### Candidates with a given effective electron mass from crystals that contain lutetium

This section looks for a crystal among 10 crystals that contain lutetium whose effective electron mass is 0.74 mₑ, within 0.03 mₑ. Candidates are calculated one after another with PBEsol in FLEUR. From earlier calculations, the candidates have the following values of the band gap.

| candidate | structure | band gap (eV) |
|---|---|---|
| LuYO3 | R3c | 4.2 |
| LuScO3 | R3m | 2.8 |
| Lu2AlGaO6 | R3 | 4.4 |
| LuCuBrN | P3m1 | 1.6 |
| LaLuO3 | P2_1/m | 3.9 |
| LuMgScO4 | I4mm | 2.6 |
| LiLu4AlS8 | F-43m | 1.1 |
| LuGaO3 | R3c | 3.4 |
| LiLu4InS8 | F-43m | 0.7 |
| LuScO3 | P3m1 | 3.5 |

Earlier results for crystals that contain lutetium show that those with a larger band gap mostly have a larger effective electron mass. This guides the choice of candidates. For LuScO3 (P3m1), the first candidate, the result is 0.98 mₑ. The result exceeds the target. Moving to a smaller band gap, the next candidate is LuScO3 (R3m) (2.8 eV), which gives 0.90 mₑ. Following a straight line through the previous two results, a band gap of about 1.4 eV should hit the target. The candidate nearest to that is LuCuBrN (1.6 eV), giving 0.33 mₑ. A straight line through the last two results puts the target at a band gap of about 2.5 eV. Of the remaining candidates, LuMgScO4 comes nearest (2.6 eV), and it gives 0.74 mₑ. This crystal is the one that was looked for, found after four runs.